Search over biaxial strain in its plane for a target minimum direct gap in BiSbTe2Se (single layer)

Calculations with PBE0@PBE in GPAW 26.7.0 are used to find the biaxial strain in its plane at which the minimum direct gap of BiSbTe2Se (single layer) equals 2.015 eV to within 0.010 eV. Structures used here come from an earlier relaxation with PBEsol. Runs can only be made at the following settings: -3, -1.5, 0, +1.5 and +3 %.

At 0 %, the first calculation yields 1.969 eV. The value falls short of the target. To establish which way to go, a run at +1.5 % follows. It gives 1.923 eV.

A straight line through the last two runs reaches the target at about -1.5 %. The nearest available setting, -1.5 %, gives 2.021 eV. This is within tolerance of the target, and the search ends.